The density of FeCO3 (R-3c) is to be brought to 4.079 g/cm³, within 0.009 g/cm³. The required biaxial strain in the (11-20) plane is found by runs with PBEsol, done in the unnamed plane-wave code. The runs are limited to -2, -1, 0, +1 and +2 %.

First, 0 % is tried. It gives 4.098 g/cm³. The present value is too high. The side to search is set by a known relation: stretching a crystal usually lowers its density. Accordingly +2 % is used. It yields 4.007 g/cm³. The target is bracketed by 0 % and +2 %. A setting in between, +1 %, is taken. It gives 4.053 g/cm³. No setting meets the tolerance. The target of 4.079 g/cm³ lies between the results of 0 % and +1 %, which are neighbours among the available settings. Neither result is close enough. The nearest is obtained with 0 %, at 4.098 g/cm³. A straight line between the two results reaches the target at about +0.4 %.